Target: a longitudinal speed of sound of 6.60 km/s, within 0.10 km/s, among 16 crystals of space group P31m. Candidates were calculated one by one with MACE-MPA-0 in MACE. For each candidate, the mean nearest-neighbour distance from earlier calculations is as follows:

```
candidate,mean nearest-neighbour distance (Å)
Sc2AlGa3P5N,2.26
NaLi2Ga3Se3S3,2.58
Al2GaIn3Sb6,2.73
Si3GePb2C6,1.99
Mg3Si2GeP3N3,1.96
Si9GeSn2,2.42
Li3AlGa2O6,1.81
Zn6Te5S,2.55
MgZn3Cd2O6,2.02
ScGa3In2N6,2.01
Mg6Te5Se,2.73
MgZn2Cd3O6,2.05
Al3Ga2InP6,2.40
Sc2AlGa3N6,1.96
Ga3B2SbAs3N3,1.93
AlGa2In3Sb6,2.73
```

Going by earlier results for crystals of space group P31m, candidates with a larger mean nearest-neighbour distance should mostly have a lower longitudinal speed of sound, so the choice is made on that basis. The first candidate is Sc2AlGa3N6, with a longitudinal speed of sound of 7.14 km/s. The value is too high, so the next candidate, MgZn2Cd3O6, has a larger mean nearest-neighbour distance (2.05 Å). It yields 4.97 km/s. Linearly, the target should lie at a mean nearest-neighbour distance of about 1.98 Å. The nearest remaining crystal is Si3GePb2C6 (1.99 Å), which gives 6.66 km/s. This is the crystal sought, so the search ends here.